Progress on adjusting strain along [100] under uniaxial stress to bring the density of TaNb3P4 (C2) to a target value

At which strain along [100] under uniaxial stress does TaNb3P4 (C2) reach a density of 7.596 g/cm³, within 0.005 g/cm³? We settle this with r2SCAN calculations done in VASP 6.6.1. The calculations can be done at 0, +0.75, +1.5 and +2.25 % and at no other settings.

The first run, at 0 %, gives 7.630 g/cm³.

Our current value was too high. Physics helps here: stretching a crystal usually lowers its density. That fixes the side of the next setting, +0.75 %, and the run there gave 7.598 g/cm³.

The value is within the tolerance, and we stopped the search at this point, after two runs in total.